Goal: among 11 crystals that contain platinum, one with a maximum atomic spin moment of 3.51 μB, within 0.08 μB. The maximum atomic spin moment is calculated per candidate with PBE in FLEUR MaX-R8.1. Structure relaxation was done separately, with PBEsol, before these runs. For each candidate the density of states near the Fermi level is already known from previous calculations, as shown below.

```
candidate	structure	DOS within 0.2 eV of the Fermi level (states/eV per atom)
MnCo2Pt	Pmmm	1.548
CoNiPtRu	P4mm	1.425
FeCo3Ni3Pt	P-4m2	0.986
FePd2Pt	Pmmm	0.925
SrMnPt	Imma	0.763
MnGa2Pt4Re	R-3m	0.668
MnFeNi5Pt	P4/mmm	0.747
Fe2CoPt	Pmmm	1.049
Fe2PdPt	P4/mmm	0.603
FeCoPt2	Heusler	1.314
CoPt	CsCl type	1.615
```

Earlier results for crystals that contain platinum show that those with a higher density of states near the Fermi level mostly have a smaller maximum atomic spin moment. This guides the choice of the next candidate. The search begins with MnCo2Pt, which gives 1.55 μB. We need a higher value and therefore a lower density of states near the Fermi level. The next candidate, FePd2Pt (0.925 states/eV per atom), yields 3.15 μB. Drawing a straight line through the last two results gives a density of states near the Fermi level of about 0.785 states/eV per atom for the target. Next, then, is SrMnPt (0.763 states/eV per atom), with 3.54 μB. This is the crystal the search was looking for.